We search 12 crystals that contain barium for an elastic constant C44 of 37.8 GPa. The tolerance is 2.0 GPa. Candidates are calculated one after the other with PET-OMAD-S in UPET. The table lists the volume per atom of each candidate, taken from earlier calculations.

```json
[
  {"candidate": "BaGa3Pt", "structure": "I4mm", "volume per atom (Å³)": 21.363},
  {"candidate": "Ba5Br8Cl2", "structure": "P4/n", "volume per atom (Å³)": 34.053},
  {"candidate": "BaPdTe", "structure": "I4_1md", "volume per atom (Å³)": 28.672},
  {"candidate": "Ba2AsCl", "structure": "R-3m", "volume per atom (Å³)": 35.429},
  {"candidate": "BaW2O6", "structure": "P-31m", "volume per atom (Å³)": 15.166},
  {"candidate": "BaSi2", "structure": "P4_132", "volume per atom (Å³)": 24.785},
  {"candidate": "Ba2InPO6", "structure": "P4/mmm", "volume per atom (Å³)": 13.124},
  {"candidate": "BaF2", "structure": "P-62m", "volume per atom (Å³)": 17.426},
  {"candidate": "BaLiAs", "structure": "P6_3/mmc", "volume per atom (Å³)": 26.464},
  {"candidate": "BaMgAgGe2", "structure": "I-4m2", "volume per atom (Å³)": 22.894},
  {"candidate": "BaPd2", "structure": "cubic Laves", "volume per atom (Å³)": 20.741},
  {"candidate": "BaZn2Si2", "structure": "I4/mmm", "volume per atom (Å³)": 19.809}
]
```

In earlier results for crystals that contain barium, a lower elastic constant C44 mostly comes with a larger volume per atom. Candidates are chosen with this in mind.

The search begins with BaMgAgGe2, which gives 45.2 GPa.

Since the value is too high, we try BaLiAs. Its volume per atom of 26.464 Å³ is larger. The result is 29.1 GPa.

The last two results suggest, by a linear estimate, a volume per atom of about 24.535 Å³. BaSi2 is closest among those left, at 24.785 Å³. It yields 38.6 GPa.

BaSi2 meets the target of 37.8 GPa with 38.6 GPa. This took three runs.